We set out to find which share of Cl replaced by I gives Rb2CdCl4 (I4/mmm) a maximum zone-centre vibration frequency of 213.1 cm⁻¹, within 1.0 cm⁻¹, by calculating with PET-MAD-S 1.6 in UPET. Any answer has to come from a short list, since runs are available at 25, 50, 75 and 100 % and nowhere in between.

We begin at 50 %, which yields 209.9 cm⁻¹. The value falls short of the target. With only one point, the direction is not yet clear, so we try 100 % next, which yields 115.8 cm⁻¹. The step took us in the wrong direction. Going the other way, to 25 %, yields 213.4 cm⁻¹. The result is within the tolerance, so the search finishes after three runs. Between the runs, an interpolation puts exactly 213.1 cm⁻¹ at about 27.1 %.